Al4BiSbP2 (Pmm2): strain along [010] under uniaxial stress required for a given density

For Al4BiSbP2 (Pmm2), which strain along [010] under uniaxial stress gives a density of 4.134 g/cm³ within 0.005 g/cm³? Calculations with PBEsol in VASP 6.6.1 decide. Given: calculations can be carried out at -2.4, -1.2, 0, +1.2 and +2.4 % and at no intermediate or further setting.

Starting at 0 %: 4.149 g/cm³.

It is known that stretching a crystal usually lowers its density. With the value too high, the search moves to +1.2 %, which gives 4.126 g/cm³. The available settings do not reach 4.134 g/cm³ within the tolerance. The bracketing neighbours are 0 % and +1.2 %, and the closer of the two is +1.2 %, with 4.126 g/cm³. Joining the two results by a straight line, the target corresponds to about +0.8 %.